Finding a target band gap among crystals that contain magnesium

The task: among 14 crystals that contain magnesium, find one with a band gap of 2.300 eV, within 0.200 eV. Each candidate is calculated in turn with SCAN in GPAW 26.7.0. The structures were relaxed beforehand with PBEsol, a different method.

We already have the mean atomic mass for all candidates:

| candidate | mean atomic mass (u) |
|---|---|
| Mg2ZnCdTe4 (Pm) | 92 |
| MgTi2GeO6 (R3) | 29 |
| MgO (rock salt) | 20 |
| Mg3ZnSe2S2 (P4/mmm) | 45 |
| MgH2 (rutile) | 9 |
| Mg3ZnS4 (Pm-3m) | 33 |
| MgS3 (P-42_1m) | 30 |
| MgHg2SeS2 (P3m1) | 95 |
| MgZnSe2 (P3m1) | 62 |
| MgZnO2 (R-3m) | 30 |
| Mg3As2 (P-3m1) | 45 |
| Mg2SeS (R3m) | 40 |
| Mg2Pt (antifluorite) | 81 |
| Mg2ZnCdSe4 (Pm) | 68 |

The choice is guided by earlier results. In crystals that contain magnesium, a higher mean atomic mass mostly comes with a smaller band gap.

The first candidate is MgHg2SeS2. Its band gap comes out at 0.177 eV.

That is too low. So a crystal with a lower mean atomic mass comes next: MgZnSe2, whose mean atomic mass is 62 u. It gives 2.184 eV.

This is within the tolerance. It is the crystal we were looking for.